### Searching single layers for a target minimum direct gap

The question here is which of 9 single layers has a minimum direct gap of 4.7 eV, within 0.1 eV. The minimum direct gap is calculated with rVV10 in the unnamed code, one candidate at a time. Earlier calculations give the mean nearest-neighbour distance for every candidate, as shown in the following table.

| candidate | mean nearest-neighbour distance (Å) |
|---|---|
| Al2Bi2As3I3 | 2.64 |
| PbSeO3 | 1.86 |
| TiGeO3 | 1.93 |
| GeSbTe3 | 2.71 |
| Al2Bi2As3Br3 | 2.53 |
| Bi3SbTe6 | 3.11 |
| Al2Bi2As3Cl3 | 2.45 |
| Sc4Te5Se | 2.82 |
| BN | 1.45 |

We rely on a trend seen in earlier results for single layers. Those with a larger mean nearest-neighbour distance mostly have a smaller minimum direct gap. First we calculate TiGeO3, which gives 2.3 eV. Too low. Moving to a smaller mean nearest-neighbour distance, the search takes BN, at 1.45 Å, which returns 4.7 eV. This crystal meets the target of 4.7 eV, and the search stops after two runs.